The aim is to find the share of V replaced by Nb at which the formation energy of V3WO8 (Pmmm) reaches −2.26 eV/atom, within 0.01 eV/atom. This is determined by calculations with PBE in VASP 6.6.1. Calculations are available only at 0, 33.3, 66.7 and 100 %.

The first run, at 100 %, gave −2.36 eV/atom. The first run was made at the extreme end of the available settings, and its result was too low. Only settings on one side therefore remain, and 66.7 % was taken next. It gave −2.33 eV/atom.

The last step went in the right direction but not far enough, so the next run was made further on, at 33.3 %. It gave −2.28 eV/atom. The step was too small. A run further along, at 0 %, resulted in −2.26 eV/atom. The required value of −2.26 eV/atom is reproduced within the tolerance. No further settings were tried.